At which biaxial strain in the (010) plane does the density of states near the Fermi level of TiAlCoIr (Pmmm) come to 0.519 states/eV per atom, within 0.007 states/eV per atom? This is found out here by a series of calculations with PBE, carried out in VASP. It should be kept in mind that runs are possible at -2, -1, 0 and +1 % and at no other settings.

The first run is made at 0 %, and a value of 0.557 states/eV per atom is obtained. Since the value is too high and the right direction is not yet known, a second run is made at +1 %. This gives 0.521 states/eV per atom. The result is close enough to the target, 0.519 states/eV per atom, and no further runs are needed. In total, two runs were made.